The question for Rh2WO6 (P4_2/mnm) is this: at which thickness of a film with (001) faces does its minimum direct gap come to 0.88 eV, within 0.02 eV? Calculations with HSE06 in the unnamed code will tell us. The crystal structures used here had been relaxed beforehand with r2SCAN. The only settings at which we can run the calculation are 4.5, 9, 13.5 and 18 Å.

At 4.5 Å, the first calculation gives a value of 1.51 eV. A value that is too high at an end of the range tells us which way to go, since settings exist on one side only. The next step is 9 Å, and this run gives 0.91 eV. That step moved the right way yet fell short, so the next run is at 13.5 Å, further along, and it yields 0.87 eV. Since this is within the tolerance of the target, the search ends at this point.